The task is to find the pressure at which B8AsPN6 (Pmm2) has a lattice parameter a of 2.679 Å, within 0.001 Å, using PBE+D3(BJ) in VASP 6.6.1. The choice is limited to 0, 1.5, 3 and 4.5 GPa, since runs are possible only there.

Starting at 0 GPa, the value is 2.695 Å.
So far the result is too high, and pressure usually shortens the lattice parameters. The search therefore continues with 1.5 GPa, giving 2.689 Å.
The last two runs, joined by a straight line, point to about 4.0 GPa. At 4.5 GPa, the nearest available setting, the value is 2.679 Å.
That is close enough to 2.679 Å. The search needed three runs in all.

The following table gives every run in the sequence in which it was carried out.

| pressure (GPa) | a (Å) |
|---|---|
| 0 | 2.695 |
| 1.5 | 2.689 |
| 4.5 | 2.679 |